### Ionisation energy across films with (100) faces: finding a suitable candidate

Using PBE0@PBE in GPAW, we calculate the ionisation energy of 11 films with (100) faces one by one until we find a value within 0.10 eV of 7.81 eV. Keep in mind that the geometries come from an earlier relaxation with PBEsol. Previous calculations provide the band gap for every candidate:

| candidate | crystal structure | film | band gap (eV) |
|---|---|---|---|
| YPO4(100) | – | 10 Å, O at the surface | 7.560 |
| Nb2O5(100) | Pmmn | 9.5 Å | 4.726 |
| RbPC2N2(100) | – | 9 Å, P at the surface | 4.533 |
| AlNO4(100) | P2_1 | 7.8 Å | 5.019 |
| ZrO2(100) | P4_2/nmc | 14.3 Å | 6.136 |
| MgGeN2(100) | Pna2_1 | 13.7 Å | 3.424 |
| SiGe(100) | I-4m2 | 3.9 Å, H-capped | 3.461 |
| BaLiTeF(100) | P4/nmm | 4.5 Å | 3.645 |
| Y2Si3N4O3(100) | P-42_1m | 11.4 Å | 3.621 |
| GaAl3N4(100) | Pmn2_1 | 7.8 Å | 4.463 |
| MgSiN2(100) | Pna2_1 | 5.3 Å | 4.304 |

In earlier results for films with (100) faces, candidates with a larger band gap mostly showed a higher ionisation energy. That trend guides the selection here.

Starting with SiGe(100), we obtain 5.73 eV.

Since the value is too low, the next choice is Nb2O5(100), whose band gap of 4.726 eV is larger. It yields 7.87 eV.

That result is within the tolerance, so this crystal is the one sought.